Target: a minimum direct gap of 3.82 eV for GaAlN2 (P3m1), within 0.01 eV. The setting to vary is the biaxial strain in the (0001) plane. All runs use HSE06@PBE in GPAW. The geometries were not relaxed in these runs. They had been relaxed with r2SCAN before. Only -1.6, -0.8, 0, +0.8 and +1.6 % can be used. Other settings are not available for runs.

The search starts at +0.8 %. The result is 3.88 eV. The result lies above the target. A second setting is needed to see the trend. At −0.8 %, the value is 3.97 eV. The last two runs suggest, on a straight line, a setting of about +1.87 %. The nearest available one is +1.6 %. At +1.6 %, the value is 3.82 eV. This is within the tolerance. The search ends.